## Finding the biaxial strain in the (0001) plane that gives LaRu3Si2 (P6/mmm) a target density of states near the Fermi level

The aim is to find the biaxial strain in the (0001) plane at which LaRu3Si2 (P6/mmm) has a density of states near the Fermi level of 0.879 states/eV per atom to within 0.001 states/eV per atom, using PBEsol in Quantum ESPRESSO. We can carry out calculations at -1.2, 0, +1.2 and +2.4 %, and at no other settings.

The first run, at +1.2 %, gives 0.860 states/eV per atom.

That is too low, and one run does not show which way to go, so we tried 0 % next, which gives 0.879 states/eV per atom. That meets the tolerance, and the search finishes after two runs.